Using PBEsol in Quantum ESPRESSO, we looked for the share of Ge replaced by Si at which the heat capacity at 300 K of GeO2 (rutile) equals 15.8 J/(K·mol of atoms) to within 0.2 J/(K·mol of atoms). Runs are only possible at the following settings: 0, 25, 50, 75 and 100 %.

The search begins at 25 %, where the value is 16.7 J/(K·mol of atoms). The value is too high, and one run cannot show which direction helps, so we add a run at 50 %, giving 15.9 J/(K·mol of atoms). This lies within the tolerance of the target, so the search ends here, after two runs.